For Ga4AsP3 (Amm2), the density depends on the pressure. The search seeks a density of 4.56 g/cm³, within 0.01 g/cm³. The calculations use the unnamed code with r2SCAN. The possible settings are 0, 1.5, 3 and 6 GPa. Values between them were not calculated.

The first run is made at 0 GPa. The result is 4.45 g/cm³. The last result was too low. In general, pressure raises the density. This led to 1.5 GPa as the next setting, with a result of 4.53 g/cm³. The target is still further on. The next run is made at 3 GPa. It gives 4.60 g/cm³. Between the neighbouring settings 1.5 GPa and 3 GPa, the result crosses the target of 4.56 g/cm³. Both results remain outside the tolerance. Of the two, 1.5 GPa comes closest, with 4.53 g/cm³. By a straight line, the target would be reached at about 2.1 GPa.